Using PBEsol in GPAW 26.7.0, we look for the biaxial strain in the (001) plane that brings the in-plane stress of Co4NiSi10 (Immm) to 2.248 GPa, within 0.500 GPa. The runs are restricted to -1.6, -0.8, +0.8 and +1.6 %. No other settings can be used.

The first run, at +1.6 %, gives 4.530 GPa. As more stretching needs more tensile stress, and the result so far is too high, -0.8 % is tried next. It yields -2.665 GPa. A straight line through the last two runs reaches the target at about +0.84 %. The nearest available setting is +0.8 %, which gives 2.285 GPa. This meets the target of 2.248 GPa within the tolerance, so no further runs are needed.